**Looking through crystals of space group P-43m for a set value of formation energy**

The question: which of 11 crystals of space group P-43m has a formation energy of -0.98 eV/atom, within 0.03 eV/atom? We calculate the formation energy with HSE06 in VASP, one candidate at a time.

Each candidate's mean atomic mass is known in advance, and the table lists it.

```
candidate  mean atomic mass (u)
Mg3ZnS4                    33.3
Ca4H7F                     15.5
K7LiO4                     28.7
Ga3InSb4                  101.4
Al4Sb3P                    63.0
ZnPb3Te4                  149.7
MnBe3Se4                   49.7
Zn3PbTe4                  114.2
Ga3InAs4                   78.0
K5Li3O4                    23.4
Ga3InP4                    56.0
```

We can use a trend from earlier results. For crystals of space group P-43m, the formation energy is mostly higher where the mean atomic mass is higher.

1. Starting with Zn3PbTe4, we get -0.43 eV/atom.
2. The value is too high. Going to a lower mean atomic mass, the next candidate is Ga3InP4 at 56.0 u, giving -0.44 eV/atom.
3. That is too high, so next we take a crystal with a lower mean atomic mass: Ca4H7F, whose mean atomic mass is 15.5 u. It gives -1.02 eV/atom.
4. By a linear estimate, the target should sit at a mean atomic mass near 18.3 u. So we try K5Li3O4, whose mean atomic mass of 23.4 u is closest, and obtain -1.00 eV/atom.

That is within the tolerance, so the search is over.